The question is at which share of Te replaced by Se the density of Li2AlGaTe4 (Pc) reaches 4.105 g/cm³, within 0.020 g/cm³. Calculations with r2SCAN in VASP answer it. Runs could be performed at 0, 50, 75 and 100 % and at no other settings.

At 75 %, the first run yields 3.978 g/cm³. Since the value is too low and one run leaves the direction open, the next run is at 100 %, giving 3.812 g/cm³. Drawn through the last two runs, a straight line meets the target at about 56 %. The next run is at 50 %, the nearest setting, and gives 4.111 g/cm³. The result meets the target of 4.105 g/cm³ within the tolerance, so the search stops here.